### Looking through crystals of space group P6_3 for a given minimum direct gap

Which of these 10 crystals of space group P6_3 has a minimum direct gap of 1.377 eV, within 0.100 eV? The minimum direct gap is calculated for one candidate at a time with PBEsol in VASP. Earlier calculations give the volume per atom for each candidate:

| candidate | volume per atom (Å³) |
|---|---|
| NaIO3 | 16.15 |
| Y3AlCdS7 | 20.43 |
| SbI3 | 39.54 |
| KAlSiO4 | 14.50 |
| YH3O3 | 8.30 |
| CsAlSiO4 | 16.11 |
| RbAlSiO4 | 15.15 |
| NaAlSiO4 | 14.06 |
| LiSe3I | 38.90 |
| SiCO4 | 11.60 |

We can use a trend seen before in crystals of space group P6_3: a larger volume per atom mostly comes with a smaller minimum direct gap. It points to the next candidate. Candidate one is KAlSiO4, which gives 4.614 eV. The last result sits above the target. Next comes LiSe3I, with its larger volume per atom of 38.90 Å³, and it gives 1.430 eV. This is the one. No further candidates are needed.